Finding the pressure that gives Ni3Pt (Cu3Au type) a chosen density

The pressure is adjusted until the density of Ni3Pt (Cu3Au type) lies within 0.02 g/cm³ of 12.64 g/cm³. Each run uses PBE as implemented in VASP 6.6.1. Each calculation must use one of the settings 0, 2, 4 and 6 GPa. Settings outside this list are not available.

A first calculation is made at 2 GPa. It yields 12.75 g/cm³.

It is known that pressure raises the density. With the current value too high, this fixes the side on which the next setting lies. The run at 0 GPa gave 12.63 g/cm³.

With this result, the target of 12.64 g/cm³ is met within the tolerance. The search is complete.